# Finding the share of Ag replaced by Li for a set density in AlAgTe2 (P3m1)

Runs with r2SCAN in the unnamed code determine the share of Ag replaced by Li at which AlAgTe2 (P3m1) has a density of 4.554 g/cm³, within 0.070 g/cm³. Only the settings 0, 33.3, 66.7 and 100 % are available for this search.

The initial setting is 33.3 %, and the result is 5.492 g/cm³.

The result lies above the target. A second run at 100 % shows the direction and gives 4.511 g/cm³.

This result is close enough to 4.554 g/cm³, and the search ends after two runs.

An interpolation between the runs puts the exact value of 4.554 g/cm³ near 97.1 %.